# Searching crystals of space group P-4m2 for a given band gap

Search among 10 crystals of space group P-4m2 for a band gap of 2.93 eV, within 0.10 eV. Each band gap is calculated separately, with LDA (VWN) in FLEUR. The crystal structures were relaxed beforehand with a different method, PBEsol.

Candidates and their known mean atomic mass:

| candidate | mean atomic mass (u) |
|---|---|
| Mg2SeS | 39.9 |
| ZnBeS2 | 34.6 |
| Ga3AlAs4 | 67.0 |
| Hg2SeS | 128.1 |
| Zr3HfO8 | 48.3 |
| GaAlAs2 | 61.6 |
| Fe2Ni3Pt3 | 109.1 |
| Gd2MnCoPb2 | 140.5 |
| GaInSb2 | 107.0 |
| AlInP2 | 50.9 |

Among crystals of space group P-4m2, earlier results link the two properties. When the mean atomic mass is higher, the band gap is mostly smaller. The choice follows this. Start with Gd2MnCoPb2. Result: 0.00 eV. The value falls short. The choice moves to a lower mean atomic mass: GaAlAs2, at 61.6 u. It gives 0.83 eV. The last result is too low. So a crystal with a lower mean atomic mass is next: ZnBeS2, with 34.6 u. It gives 2.89 eV. This is the crystal that was sought.